Searching crystals of four elements for a given formation energy

The goal: among 10 crystals of four elements, find a formation energy of −3.38 eV/atom. Within 0.10 eV/atom is fine. The formation energy comes from MACE-MPA-0+D3(BJ), run in MACE, candidate by candidate. Earlier calculations gave the volume per atom for every candidate. The table lists them.

<table>
<tr><th>candidate</th><th>structure</th><th>volume per atom (Å³)</th></tr>
<tr><td>SbAs3Te4Se2</td><td>Pm</td><td>27.141</td></tr>
<tr><td>Ge2SnS4O2</td><td>P1</td><td>21.240</td></tr>
<tr><td>Ge2SnS5O</td><td>P1</td><td>22.828</td></tr>
<tr><td>SrSc2TiO6</td><td>Imm2</td><td>12.468</td></tr>
<tr><td>GaB3P2N2</td><td>Pmm2</td><td>13.626</td></tr>
<tr><td>YBiS2O</td><td>P4/nmm</td><td>21.088</td></tr>
<tr><td>Ag2HgSiTe4</td><td>I-42m</td><td>31.107</td></tr>
<tr><td>Al2Ga4Sb3P3</td><td>P-4m2</td><td>24.019</td></tr>
<tr><td>Y2TiGeO6</td><td>R32</td><td>14.034</td></tr>
<tr><td>ZrSi2SnO8</td><td>P3m1</td><td>22.512</td></tr>
</table>

Earlier results for crystals of four elements show a pattern. Those with a larger volume per atom mostly have a higher formation energy. We use that to pick the next candidate.

1. First candidate: ZrSi2SnO8. Result: −2.45 eV/atom.
2. Too high. So next we want a smaller volume per atom. That's YBiS2O, at 21.088 Å³. It gives −1.89 eV/atom.
3. That's the wrong way for YBiS2O, even though the rule of thumb said otherwise. So the volume per atom isn't everything. The search goes on. With the result too high, Y2TiGeO6 is chosen for its smaller volume per atom of 14.034 Å³. It yields −2.82 eV/atom.
4. That's above the target. We go for a smaller volume per atom: SrSc2TiO6, with 12.468 Å³. Result: −3.42 eV/atom.

That is within the tolerance of the target. So we have found it, after four runs.